Finding the biaxial strain in the (001) plane that gives La2ScAlO6 (I4/m) the wanted volume per atom

For La2ScAlO6 (I4/m), we search for the biaxial strain in the (001) plane that gives a volume per atom of 12.533 Å³ within 0.020 Å³, calculating each setting with MACE-MPA-0 in MACE. Keep in mind that calculations are available only at 0, +1, +2 and +3 %, so the answer has to be one of these settings.

The first run, at +3 %, gives 12.715 Å³. So far the result is too high. Recall that stretching a crystal usually gives it more volume. Following that, we try +2 % next and obtain 12.545 Å³. That is close enough to the target of 12.533 Å³, and the search ends after two runs.